**Screening crystals that contain platinum by band gap**

The question is which of 11 crystals that contain platinum reaches a band gap of 1.344 eV, within 0.200 eV. I compute the candidates one by one with HSE06 in VASP 6.6.1. Before these calculations, the structures were relaxed with PBE. Below, the candidates are listed with their known mean atomic mass.

```json
[
  {"candidate": "Zr4PdPt3Si4", "structure": "Pm", "mean atomic mass (u)": 97.41},
  {"candidate": "CuPtSb", "structure": "half-Heusler", "mean atomic mass (u)": 126.80},
  {"candidate": "Cs2PtF6", "structure": "P-3m1", "mean atomic mass (u)": 63.88},
  {"candidate": "Rb2PtF6", "structure": "P-3m1", "mean atomic mass (u)": 53.33},
  {"candidate": "Hf3PtS8", "structure": "R-3m", "mean atomic mass (u)": 82.25},
  {"candidate": "Zr3PtS8", "structure": "R-3m", "mean atomic mass (u)": 60.44},
  {"candidate": "GdPtBi", "structure": "half-Heusler", "mean atomic mass (u)": 187.10},
  {"candidate": "PtSn3S8", "structure": "R-3m", "mean atomic mass (u)": 67.31},
  {"candidate": "Ti3PtS8", "structure": "R-3m", "mean atomic mass (u)": 49.60},
  {"candidate": "Ag2PtF6", "structure": "P-3m1", "mean atomic mass (u)": 58.31},
  {"candidate": "K2PtF6", "structure": "P-3m1", "mean atomic mass (u)": 43.03}
]
```

For crystals that contain platinum, a higher mean atomic mass has mostly gone with a smaller band gap in earlier results, and this guided my choice.

I start with Ag2PtF6, whose band gap comes out at 4.006 eV. To bring the value down, I pick CuPtSb, with a higher mean atomic mass (126.80 u), and get 0.000 eV. A straight line through the last two results puts the target at a mean atomic mass of about 103.82 u. Of the remaining candidates, Zr4PdPt3Si4 comes nearest (97.41 u), and it gives 0.000 eV. That is too low, so I take a crystal with a lower mean atomic mass next: Cs2PtF6, with 63.88 u. It gives 4.801 eV. A linear estimate from the last two results points to a mean atomic mass near 88.02 u. The closest remaining candidate is Hf3PtS8, at 82.25 u, which gives 1.289 eV. So this crystal is the one I was looking for, found after five runs.